At which pressure does the mean nearest-neighbour distance of Ba2ZnMoO6 (Fm-3m) reach 2.0966 Å, within 0.0020 Å? Calculations with PET-MAD-S 1.6+D3(BJ) in UPET answer this. The settings open to calculation are 0, 4, 8, 12 and 16 GPa, and no others.

Starting at 0 GPa gives 2.1293 Å. The value so far is too high. Since pressure usually brings the atoms closer together, the next run uses 8 GPa, which gives 2.1033 Å.

Not far enough yet. A run further on, at 12 GPa, yields 2.0920 Å. The search ends without a match. The results for 8 GPa and 12 GPa, which are neighbours, bracket 2.0966 Å, yet both fall outside the tolerance. The closest is 12 GPa at 2.0920 Å, and linear interpolation puts the target near 10.4 GPa.